Finding the biaxial strain in the (001) plane that gives GaInP2 (Cm) the volume per atom I want

To find the biaxial strain in the (001) plane at which GaInP2 (Cm) has a volume per atom of 22.726 Å³ (within 0.030 Å³), I ran a series of PBEsol calculations with VASP. Keep in mind that the available settings are limited to -1, -0.5, 0, +0.5 and +1 %.

Starting at -1 %, the calculation yields 22.343 Å³.

At this point the result is too low. We know that stretching a crystal usually gives it more volume, so the search moves to 0 %, and that run gives 22.611 Å³.

From a straight line through the last two runs, the target should be met at around +0.43 %. The closest setting is +0.5 %, and it gives 22.744 Å³.

This is close enough to the target of 22.726 Å³, and the search ends after three runs.